Worked exercise: finding the strain along [001] under uniaxial stress that gives Zr2GeO6 (C2) a chosen effective electron mass

The task is to find the strain along [001] under uniaxial stress that brings the effective electron mass of Zr2GeO6 (C2) to 1.868 mₑ, within 0.006 mₑ. Each run is a calculation with mBJ in VASP 6.6.1. Before these calculations, all structures had been relaxed with PBE. Runs are possible only at the settings 0, +0.5, +1 and +1.5 %.

Start with a run at 0 %. This gives 1.853 mₑ.

A first result below the target at the outermost setting leaves only one direction open. The search therefore turns to +0.5 % and finds 1.868 mₑ. That is close enough to 1.868 mₑ. No further run is needed.